**Matching a target minimum direct gap within a set of crystals that contain titanium**

We want to find which of 11 crystals that contain titanium has a minimum direct gap of 1.37 eV, within 0.05 eV. We calculate the minimum direct gap for one candidate at a time with TPSS in VASP 6.6.1.

The table below lists the formation energy for each candidate, taken from earlier calculations.

```
candidate	formation energy (eV/atom)
PbTiO3 (cubic perovskite)	-2.3746
Sr3Ti2SnO9 (P4/mmm)	-2.9007
BaSrTiSnO6 (Pmm2)	-2.7657
Hf2TiPb3O9 (Pm)	-2.5498
TiSiC2 (R3m)	-0.1806
Mg2HfTiO6 (Fm-3m)	-2.6137
Ba2HfTiO6 (Fm-3m)	-3.2959
HfTiPb2O6 (Fm-3m)	-2.4938
PbTiO3 (P4mm)	-2.3826
Ca2TiPbO6 (P4/mmm)	-2.2858
Sr2ZrTiO6 (Fm-3m)	-3.2793
```

For crystals that contain titanium, earlier results link a higher formation energy to a smaller minimum direct gap in most cases, and this guides the choice.

1. The search opens with HfTiPb2O6, which gives 2.54 eV.
2. Since the last value is too high, the next candidate is TiSiC2, with a higher formation energy of −0.1806 eV/atom. We obtain 1.38 eV.

This matches 1.37 eV within the tolerance, so the search ends here after two runs.